Task: find the pressure at which the mean nearest-neighbour distance of CsHgF3 (cubic perovskite) reaches 2.4151 Å, within 0.0050 Å. Calculations with PET-OMAD-S in UPET 0.3.1. Runs are available only at 0, 2.5, 5 and 10 GPa.

Run 1, at 0 GPa: 2.4733 Å. The result is too high, and pressure usually brings the atoms closer together. That points to 5 GPa, which was run next and gives 2.4129 Å. This is within the tolerance around the target of 2.4151 Å, so the search ends here after two runs.